**Dependence of the maximum zone-centre phonon frequency without LO shift of PbTiO3 (P4mm) on biaxial strain in the (110) plane**

The aim is to find the biaxial strain in the (110) plane at which the maximum zone-centre phonon frequency without LO shift of PbTiO3 (P4mm) reaches 633.82 cm⁻¹, within 1.00 cm⁻¹. This is determined by calculations with PBEsol in VASP 6.6.1. Calculations are available only at -1.5, -1, -0.5 and 0 %.

The first setting tested was 0 %, giving 653.33 cm⁻¹.

The first run was made at the extreme end of the available settings, and its result was too high. Only settings on one side therefore remain, and -1 % was taken next. It gave 640.41 cm⁻¹.

From a straight line through the last two points, the target is expected at approximately -1.51 %, so the nearest available setting, -1.5 %, was used next, giving 633.38 cm⁻¹.

With this result inside the tolerance, the search was concluded after three runs.